Here 11 crystals that contain oxygen are screened for an effective electron mass of 3.668 mₑ, within 0.100 mₑ. The effective electron mass of each candidate is computed separately with vdW-DF2 in SIESTA 5.4.2. Before these calculations, all structures were relaxed with r2SCAN.

Earlier calculations give the band gap of every candidate. These values are collected in the table below.

<table>
<tr><th>candidate</th><th>band gap (eV)</th></tr>
<tr><td>NaLiNb2O6 (R3)</td><td>3.263</td></tr>
<tr><td>Mg3Zn4CdO8 (Pm)</td><td>1.715</td></tr>
<tr><td>Y2TaNbO8 (P2)</td><td>3.515</td></tr>
<tr><td>TiSiO4 (I4_1md)</td><td>1.550</td></tr>
<tr><td>Ba3ZrTi2O9 (Pmm2)</td><td>2.140</td></tr>
<tr><td>HfGeO4 (Cmmm)</td><td>1.521</td></tr>
<tr><td>Sc2TaVO8 (I-4)</td><td>2.448</td></tr>
<tr><td>La2TaNbO8 (P2)</td><td>3.451</td></tr>
<tr><td>Ba3ZrSn2O9 (P4/mmm)</td><td>1.321</td></tr>
<tr><td>LaBi3O8 (Cm)</td><td>0.752</td></tr>
<tr><td>Y2ScAg3O6 (C2/m)</td><td>2.514</td></tr>
</table>

Earlier results for crystals that contain oxygen point to a relation between band gap and effective electron mass. A larger band gap mostly comes with a larger effective electron mass. The search is guided by this relation.

1. The first candidate, Sc2TaVO8, gives 3.246 mₑ.
2. Being below the target, this calls for a candidate with a larger band gap. Y2ScAg3O6, at 2.514 eV, gives 0.599 mₑ.
3. The rule of thumb fails for Y2ScAg3O6, whose result moved away from the target. The band gap does not determine everything. A result that is too low calls for a larger band gap. The candidate Y2TaNbO8 has 3.515 eV. It yields 3.711 mₑ.

The target was 3.668 mₑ, and this result lies within the tolerance. This crystal is therefore the one that was sought.